This memo tracks a search over 10 crystals of four elements. Target maximum zone-centre phonon frequency without LO shift: 170 cm⁻¹, within 20 cm⁻¹. Runs use optB88-vdW in CP2K 2026.2, one crystal at a time. For every candidate, the mean atomic mass is known in advance. It is given below.

\begin{tabular}{lr}
\hline
candidate & mean atomic mass (u) \\
\hline
IrRuSiGe (P4mm) & 98.5 \\
AlGa2As2P (I-4m2) & 57.9 \\
AlCu2BS4 (I-4) & 36.6 \\
CsRbICl (P4mm) & 95.2 \\
PbBiAsI2 (P-6m2) & 149.0 \\
Au3AsSeS2 (Cm) & 115.6 \\
LiCuBrCl (P3m1) & 46.5 \\
ScZnAsSe (R3m) & 66.1 \\
YSc2InN4 (I-4m2) & 43.7 \\
YScAlN3 (P3m1) & 33.8 \\
\hline
\end{tabular}

Guide for the choice: among crystals of four elements, a higher mean atomic mass has mostly come with a lower maximum zone-centre phonon frequency without LO shift in earlier results.

IrRuSiGe is calculated first and gives 365 cm⁻¹.

Too high, so we look for a higher mean atomic mass. PbBiAsI2 has 149.0 u. It gives 170 cm⁻¹.

That matches the target of 170 cm⁻¹. This is the crystal sought.